The question here is which of 13 nitrogen-doped crystals that contain boron has a substitution energy of −3.7 eV, within 0.2 eV. We calculate the substitution energy for one candidate at a time with MACE-MPA-0 in MACE. From previous calculations, we already know the distance to the site's neighbours of every candidate. They are listed below.

```
candidate  crystal structure                                                               defect  mean distance to neighbours (Å)
VB2                   P6/mmm                                            N-doped, cell of 24 atoms                             1.70
Sc3InB                 Pm-3m                                            N-doped, cell of 35 atoms                             2.26
MoB2                P6_3/mmc                                            N-doped, cell of 48 atoms                             1.73
HfB2                  P6/mmm  N-doped, +1.6% biaxial strain in the (0001) plane, cell of 24 atoms                             1.92
LaBO3                 P2_1/m                                            N-doped, cell of 30 atoms                             1.43
SrHfB2C2               P-3m1                                            N-doped, cell of 24 atoms                             1.83
Ti4Al2BC               P-3m1                                            N-doped, cell of 32 atoms                             2.10
ScB2                  P6/mmm                                            N-doped, cell of 24 atoms                             1.81
YB2                   P6/mmm    N-doped, −1% biaxial strain in the (0001) plane, cell of 24 atoms                             1.98
YB2C2                 P4/mbm                                            N-doped, cell of 30 atoms                             1.59
YSc3B8                P6/mmm                                            N-doped, cell of 24 atoms                             1.79
AlMoB                   Cmcm                                            N-doped, cell of 30 atoms                             1.98
LiB2C4                  Cmmm                                            N-doped, cell of 28 atoms                             1.48
```

Earlier results for nitrogen-doped crystals that contain boron show that those with a larger distance to the site's neighbours mostly have a lower substitution energy. We use that to pick the next candidate. The first candidate, N-doped HfB2, gives 2.3 eV. That is too high. The next candidate, N-doped Ti4Al2BC, has a larger distance to the site's neighbours (2.10 Å) and gives −1.8 eV. From the last two results, a straight line suggests a distance to the site's neighbours of about 2.18 Å. Among the remaining crystals, N-doped Sc3InB with 2.26 Å is closest. It gives −3.6 eV. This crystal meets the target of −3.7 eV within the tolerance, and the search ends.